We want to know the pressure for which the change in volume per atom of W5Mo3 (P2) comes to −2.49 % within 0.20 %. Calculations with r2SCAN, carried out in GPAW, will tell us. Keep in mind that runs are available only at 4, 8, 12 and 16 GPa, so the answer has to be one of these values.

A first run at 12 GPa gives a value of −3.70 %. This is too low, and from a single run we cannot tell which way to go, so we make a second run at 16 GPa. It gives −4.79 %. If we draw a straight line through the two most recent results, it meets the target near 7.6 GPa. We therefore run at 8 GPa, the closest setting we can use, and get −2.54 %. Since the value now falls within the tolerance, no further runs are needed, and the search finishes after three runs.